## Screening films that contain hafnium by ionisation energy

We calculate the ionisation energy of 14 films that contain hafnium one by one with HSE06 in VASP until one reaches 7.84 eV within 0.10 eV. The crystal structures come from an earlier relaxation with PBEsol.

The table shows the band gap of every candidate, taken from earlier calculations.

| candidate | crystal structure | film | band gap (eV) |
|---|---|---|---|
| HfPtSn2Te8(110) | – | 11 Å, Hf at the surface | 0.54 |
| HfTiO4(001) | C2/m | 12.9 Å | 4.81 |
| HfTiSeO3(001) | – | 7 Å, Se at the surface | 2.18 |
| ThHfAg2P2O2(100) | – | 8 Å, Hf at the surface | 0.81 |
| HfNb2O6(001) | P4_2/mnm | 4.5 Å | 2.99 |
| HfTiTeO3(001) | – | 7 Å, Te at the surface | 1.10 |
| Hf3S2O4(001) | – | 8 Å, S at the surface | 2.64 |
| HfSnS3(010) | Pnma | 5.5 Å | 2.39 |
| ZrHfS4(010) | P2_1/m | 3.8 Å | 2.74 |
| Hf2Ti2SeO7(100) | – | 8 Å, Se at the surface | 3.95 |
| HfWO4(001) | P2_1 | 10.3 Å | 0.20 |
| ZrHfSe4(100) | I-4m2 | 5.3 Å | 1.60 |
| HfO2(001) | rutile | 6.4 Å | 5.73 |
| RbHfAgTe3(010) | P2_1/m | 12.5 Å | 1.62 |

For films that contain hafnium, earlier results show that the ionisation energy mostly rises with the band gap, with a larger band gap giving a higher ionisation energy. This steers the search.

The first candidate is RbHfAgTe3(010), and its ionisation energy comes out at 5.13 eV. To bring the value up, we take HfTiO4(001), a crystal with a larger band gap of 4.81 eV. The result is 7.77 eV. This is the crystal in question, and the search ends after two runs.